Target: a band gap of 0.7 eV, within 0.1 eV, from a pool of 11 crystals with the zinc-blende structure. Each run covers one candidate, using SCAN in GPAW. Structural relaxation was done separately, with PBE.

The candidates and their known mean atomic masses are as follows.

```
candidate  mean atomic mass (u)
AlAs                      50.95
WN                        98.92
FeGe                      64.24
NbC                       52.46
GaAs                      72.32
BP                        20.89
ZnS                       48.72
AlN                       20.49
InAs                      94.87
GaSb                      95.74
InP                       72.90
```

For crystals with the zinc-blende structure, earlier results mostly pair a higher mean atomic mass with a smaller band gap. Candidates are picked with this in mind.

Starting from AlN, the calculated band gap is 3.9 eV.

With the result too high, we turn to InAs, which has a higher mean atomic mass (94.87 u). Result: 0.0 eV.

A straight line through the last two results puts the target at a mean atomic mass of about 81.52 u. Of the candidates left, InP comes nearest with 72.90 u, and it gives 0.8 eV.

The search is therefore over: this crystal meets 0.7 eV.